**Screening of oxygen vacancies in crystals that contain oxygen for a given defect formation energy**

Which of 11 oxygen vacancies in crystals that contain oxygen has a defect formation energy of 4.0 eV, within 0.2 eV? Defect formation energy is calculated for one candidate at a time with PBEsol in GPAW 26.7.0. Table: outward shift of the neighbours per candidate, from earlier calculations.

| candidate | crystal structure | defect | mean outward shift of neighbours (Å) |
|---|---|---|---|
| MnP2O6 | P-31m | O vacancy, cell of 26 atoms | −0.08 |
| La2Sn2O7 | Fd-3m | O vacancy (next to 4 La), cell of 43 atoms | 0.00 |
| Cr3AlCl4O4 | – | O vacancy (next to 4 Cr), sheet, cell of 23 atoms | −0.01 |
| ScNb2InO8 | P2 | O vacancy (next to 1 In, 1 Nb and 1 Sc), cell of 23 atoms | −0.15 |
| ZrTiO4 | Pmc2_1 | O vacancy (next to 2 Zr), cell of 23 atoms | −0.12 |
| SiO2 | P1 | O vacancy (site 1 of 8), cell of 23 atoms | −0.16 |
| SiGeSnO6 | P1 | O vacancy (site 5 of 6), cell of 26 atoms | −0.24 |
| TiSi2GeO8 | Immm | O vacancy (next to 2 Si and 1 Ti), cell of 35 atoms | 0.17 |
| NaScO2 | R-3m | O vacancy, cell of 27 atoms | 0.05 |
| GeSnO4 | Cmmm | O vacancy (next to 2 Ge and 1 Sn), cell of 23 atoms | −0.17 |
| Al2O3 | R3m | O vacancy (site 1 of 3), cell of 34 atoms | −0.13 |

Among oxygen vacancies in crystals that contain oxygen, a larger outward shift of the neighbours has mostly gone with a higher defect formation energy in earlier results, and the search uses this.

First calculated: the O vacancy in ScNb2InO8, with a defect formation energy of 5.2 eV.

This is too high, so a crystal with a smaller outward shift of the neighbours is next: the O vacancy in SiGeSnO6, with −0.24 Å. It gives 3.9 eV.

This crystal is the one that was looked for.